**A crystal with a chosen band gap, picked from crystals of four elements**

Question: which of 12 crystals of four elements has a band gap of 1.590 eV, within 0.080 eV? The band gap is calculated with PW91 in Quantum ESPRESSO, one candidate at a time. Geometries were not relaxed here. They were taken from a relaxation with LDA.

The table lists the mean atomic mass of all candidates, known beforehand.

```
candidate,mean atomic mass (u)
Al3GaIn2N6 (P3m1),38.70
Y2Al3GaN6 (P3m1),34.38
Sc2Al3GaN6 (P3m1),27.05
Mg2TiGeO6 (R3),26.51
SiGeSe2S2 (C2),53.80
AlIn4As2P3 (R3m),72.90
Os2P2NCl (Pc),81.98
CuBiSeO (P4/nmm),91.87
BaZrAg2Sb4 (P4mm),116.42
AlGa3As3P (Pm),61.49
Ga3InAs3P (Pm),72.47
BaHfAg2Sb4 (P4mm),127.33
```

For crystals of four elements, earlier results indicate that the band gap is mostly smaller where the mean atomic mass is higher. The search uses this to decide which candidate to try.

Run 1 is AlGa3As3P. Its band gap comes out as 1.010 eV. This is too low. The next candidate is Al3GaIn2N6, whose mean atomic mass is lower, at 38.70 u. It gives 2.031 eV. Linear estimate: a mean atomic mass of about 48.54 u. Nearest remaining candidate: SiGeSe2S2, with 53.80 u. Result: 1.562 eV. This crystal meets the target. Done.